Finding the pressure that gives Si (P6_3/mmc) a target minimum direct gap

At which pressure does the minimum direct gap of Si (P6_3/mmc) reach 1.644 eV, within 0.040 eV? Calculations with SCC-DFTB in DFTB+ 25.1 answer this. Calculations are available only at the following settings: 0, 2, 4 and 8 GPa.

At 0 GPa, the result is 1.256 eV. Starting at an extreme setting gave a value below the target. The remaining candidates therefore all lie on one side, and 4 GPa is tried next. The result is 1.665 eV.

This lies within the tolerance of the target, so the search ends after two runs. Exactly 1.644 eV would follow at about 3.79 GPa, interpolated between the runs.